Finding the strain along [11-20] under uniaxial stress that gives CuCSN (R3m) the wanted transverse strain

I looked for the strain along [11-20] under uniaxial stress that brings the transverse strain of CuCSN (R3m) to 0.28 %, within 0.05 %, using MACE-MPA-0 in MACE. Only -1.6, -0.8, +0.8 and +1.6 % are available as settings for the runs, so intermediate values can't be checked directly.

The first setting tried is +0.8 %, which gives -0.27 %. The value so far is too low. Since a crystal that is stretched in one direction usually shrinks across it, the next setting to try is -1.6 %, which gave 0.51 %.

Drawing a straight line through the last two results puts the target at roughly -0.89 %. The closest available setting, -0.8 %, gives 0.26 %. Good enough, as it's inside the tolerance, and the search ends there.